For FeCoNi2 (Cm), the question is which biaxial strain in the (001) plane gives a density of 9.25 g/cm³, within 0.01 g/cm³. Calculations with LDA, run in VASP 6.6.1, are used to answer it. The data set covers the settings 0, +1, +2 and +3 % and no others.

Run one is made at 0 %. It gives 9.44 g/cm³. Because stretching a crystal usually lowers its density, a result that is too high tells us which side to search on. The next run uses +2 % and gives 9.25 g/cm³. The value is within the tolerance, which completes the search after two runs.